It was to be found at which share of Te replaced by Se the lattice parameter b of TiWTe4 (single layer) comes to 6.175 Å, within 0.020 Å. For this, calculations were run with WC in GPAW. Only 0, 25, 50, 75 and 100 % are available as settings for these runs.

The first run, at 0 %, gave 6.221 Å. Since the first run already used an extreme setting and its value came out too high, the search could only continue in one direction. The next run was made at 25 %, which gave 6.161 Å. This agrees with the target of 6.175 Å within the tolerance. In total, two runs were made.